## HfTiS4 (single layer): locating the biaxial strain in its plane that yields a chosen minimum direct gap

Target for this series: a minimum direct gap of 0.622 eV for HfTiS4 (single layer), within 0.010 eV, by adjusting the biaxial strain in its plane. Calculations are done with PBE in VASP. Calculations could be carried out only at the following settings: 0, +1, +2 and +3 %.

Starting at 0 %, the calculation yielded 0.471 eV. Since the first run already sat at the end of the range and fell short of the target, the only settings left to test are on the opposite side. Setting +2 % was taken next and gave 0.628 eV. This result falls within the accepted tolerance around the target of 0.622 eV. No further setting was tested. For a result of exactly 0.622 eV, interpolation between the runs indicates about +1.92 %.